Which biaxial strain in the (100) plane gives MgTi2O5 (Cmcm) a mean nearest-neighbour distance of 1.879 Å, within 0.001 Å? Each run is a PBEsol calculation in Quantum ESPRESSO 7.5. Calculations can be done at -2, -1, 0, +1 and +2 % only.

Starting at +1 %, the result is 1.890 Å. The last result is too high, and stretching a crystal usually moves its atoms apart. The next run therefore uses 0 % and gives 1.886 Å.

Drawing a straight line through the last two results gives about −1.7 %. −2 % is the nearest setting and yields 1.879 Å. This meets the target within the tolerance, and no further runs are needed.